Calculations with PBE in GPAW, one candidate at a time, are used to find which of 8 crystals of space group P-43m that contain tellurium has a transverse speed of sound of 1.00 km/s, within 0.03 km/s. Before the search, we gather the mean nearest-neighbour distance of each candidate from earlier calculations into a table.

| candidate | mean nearest-neighbour distance (Å) |
|---|---|
| Zn4TeSe3 | 2.5168 |
| Hg4Te3S | 2.7365 |
| Li3SbTe4 | 2.7875 |
| Mg4TeSe3 | 2.6329 |
| Hg4Te3Se | 2.7983 |
| Cd4Te3Se | 2.7652 |
| Cd4TeSe3 | 2.7090 |
| Hg4TeS3 | 2.6508 |

Among crystals of space group P-43m that contain tellurium, a larger mean nearest-neighbour distance mostly goes with a lower transverse speed of sound, according to earlier results. This helps us choose the next candidate.

Our first choice is Hg4Te3S, which gives 1.27 km/s. We are above the target, so we move to Li3SbTe4, with a larger mean nearest-neighbour distance of 2.7875 Å. Its result is 0.98 km/s. We have found the crystal we were looking for, which ends the search.